For NbTe4 (P4/mcc), the aim is to locate the strain along [001] under uniaxial stress at which the density equals 6.599 g/cm³ within 0.005 g/cm³. The runs below were done with r2SCAN in VASP 6.6.1. Calculations for this entry are available only at 0, +0.75, +1.5 and +2.25 %.

A first calculation at 0 % returns 6.631 g/cm³. The value so far is too high, and since stretching a crystal usually lowers its density, the next setting to try is +0.75 %, which gives 6.599 g/cm³. The value is close enough to the target of 6.599 g/cm³, which ends the search after two runs.